We sought the pressure at which the change in volume per atom of GeC (P6_3/mmc) reaches −4.8 %, within 0.2 %, using rev-vdW-DF2 calculations in Quantum ESPRESSO. Only the settings 0.5, 1, 1.5 and 2 GPa are accessible in the present set of runs.

Starting from 1 GPa, we obtain −3.1 %. A second run at 1.5 GPa, made because the first value was too high and the direction not yet known, yields −4.4 %. Continuing beyond the previous setting to 2 GPa gives −5.5 %. The search ended without a match. Although the target of −4.8 % falls between the results for 1.5 GPa and 2 GPa, which are adjacent settings, both lie outside the tolerance. Of the two, 1.5 GPa comes closest (−4.4 %). A straight line between them reaches the target at roughly 1.68 GPa.

All calculations from this search appear in the following table, in the order in which they were run.

```
pressure (GPa)	change in volume (%)
1	-3.1
1.5	-4.4
2	-5.5
```